### BaHfAl6Ni4 (P6/mmm): finding the right biaxial strain in the (0001) plane for a target mean nearest-neighbour distance

Goal for BaHfAl6Ni4 (P6/mmm): find the biaxial strain in the (0001) plane at which its mean nearest-neighbour distance reaches 2.557 Å, within 0.001 Å. We calculate this with PBEsol in VASP. The available settings are limited to -2.4, -1.2, 0, +1.2 and +2.4 %, and the answer must be sought among these.

First run at 0 %: 2.565 Å. With the value too high and knowing that stretching a crystal usually moves its atoms apart, we step over to -2.4 %. That run gives 2.553 Å. Going by a linear estimate, about -1.6 %. The nearest setting is -1.2 %, giving 2.559 Å. Neither -2.4 % nor -1.2 % gets within the tolerance of the target, although 2.557 Å lies between their results and the two settings are neighbours. The nearer one is -1.2 %, with 2.559 Å. A straight line through both results crosses 2.557 Å at about -1.6 %.